## Selecting among crystals of space group P4/nmm that contain silver by elastic constant C13

Among 8 crystals of space group P4/nmm that contain silver, the task is to find one with an elastic constant C13 of 77.3 GPa, within 2.0 GPa. The elastic constant C13 is calculated with PET-MAD-S 1.6 in UPET, one candidate at a time.

For each candidate, the formation energy has been calculated before. These values are collected in the table below.

```
candidate	formation energy (eV/atom)
NaAgSe	-0.75
ZrAg	-0.13
SrAgHSe	-0.94
RbAgS	-0.77
SrAgSeBr	-1.47
SrAgSeCl	-1.65
MgAgP	-0.35
InAgSe2	-0.40
```

Earlier results for crystals of space group P4/nmm that contain silver show that those with a higher formation energy mostly have a higher elastic constant C13. This guides the choice of candidates.

1. Starting with InAgSe2, the calculated elastic constant C13 is 41.3 GPa.
2. The result is below the target. We therefore move to a crystal with a higher formation energy, namely ZrAg (−0.13 eV/atom), which gives 76.9 GPa.

This is the crystal the search was looking for.